Calculations with PBE in GPAW 26.7.0 are used, one candidate at a time, to find which of 12 crystals of space group C2 has a formation energy of -0.669 eV/atom to within 0.070 eV/atom.

Earlier calculations give the volume per atom of each candidate, as listed below.

| candidate | volume per atom (Å³) |
|---|---|
| TiNbSi2Ge2 | 15.361 |
| Hf2Nb4B3C2 | 13.322 |
| Si3SnO8 | 16.241 |
| Si2CO6 | 10.722 |
| GaAlAs2 | 23.784 |
| TiTaSi2Ge2 | 15.354 |
| Ge2CO6 | 11.660 |
| ZnAl2P2I2 | 28.515 |
| K4Na4SiGe3As8 | 28.851 |
| Cd6Te3Se2S | 26.277 |
| HfTaSi2Ge2 | 16.277 |
| PdPtF8 | 13.721 |

Among crystals of space group C2, a larger volume per atom has mostly gone with a higher formation energy in earlier results, and the choice of candidates follows this. Starting with TiTaSi2Ge2, the calculation gives -0.391 eV/atom. Too high a result points to a smaller volume per atom, and Hf2Nb4B3C2, at 13.322 Å³, is calculated next, yielding -0.634 eV/atom. This crystal is therefore the one that was sought.